The search covers 11 sheets that contain tin and seeks a band gap of 1.05 eV, within 0.10 eV. Each step is one r2SCAN+rVV10 calculation in VASP. Each candidate's mean nearest-neighbour distance, as found in earlier calculations, is given in the table.

| candidate | form | mean nearest-neighbour distance (Å) |
|---|---|---|
| SnTe | 2 layers | 2.956 |
| Zr2HfSnSe8 | 2 layers | 2.671 |
| ZrHfSn2S8 | single layer | 2.538 |
| SnSe | 3 layers | 2.735 |
| SnO2 | single layer | 2.090 |
| SnPbO2 | single layer | 2.230 |
| Ge5Sn3Se4S4 | single layer | 2.497 |
| ZrHfSn2Te8 | single layer | 2.897 |
| ZrHfSn2Se8 | single layer | 2.668 |
| Sn2SeS3 | single layer | 2.590 |
| ZrSnSe4 | 4 layers | 2.690 |

Earlier results for sheets that contain tin show that those with a larger mean nearest-neighbour distance mostly have a smaller band gap. This guides the choice.

1. SnTe is calculated first and gives 0.62 eV.
2. The value falls short of the target, so the choice moves to a smaller mean nearest-neighbour distance. SnSe (2.735 Å) gives 1.05 eV.

This crystal meets the target 1.05 eV, and the search ends.